## Tuning Co4Ni2Ru (Cm) to a wanted maximum atomic spin moment by varying the biaxial strain in the (010) plane

At what biaxial strain in the (010) plane does Co4Ni2Ru (Cm) reach a maximum atomic spin moment of 1.539 μB, to within 0.007 μB? Calculations with PBEsol in GPAW can settle this. For this one, runs can be done at -1.6, -0.8, 0, +0.8 and +1.6 % and nowhere in between.

The first run, at +1.6 %, gives 1.676 μB. Too high on the first try, and that try was already at one end of the range. So the remaining candidates all lie on one side, and the next run uses +0.8 %, giving 1.649 μB.

From the last two results, a straight line hits the target at roughly -2.46 %. The nearest setting, -1.6 %, gives 1.536 μB. The result is within the tolerance around the target, which ends the search after three runs.